# Dependence of the lattice parameter c of Ga5AsP4 (Cm) on share of P replaced by N

This experiment determines, with PBE in VASP, the share of P replaced by N at which Ga5AsP4 (Cm) has a lattice parameter c within 0.070 Å of 9.454 Å. Calculations can be carried out at the following settings only: 0, 25, 50, 75 and 100 %.

Starting at 0 %, the calculation yields 9.619 Å.

The first run used an end setting of the range and its result was too high, so only settings on one side remain. The next is 25 %, which gives 9.284 Å.

No setting meets the tolerance. The target of 9.454 Å lies between the results for the neighbouring settings 0 % and 25 %, but neither result is close enough. The nearer is 0 %, with 9.619 Å. A straight line between the two results reaches the target at about 12 %.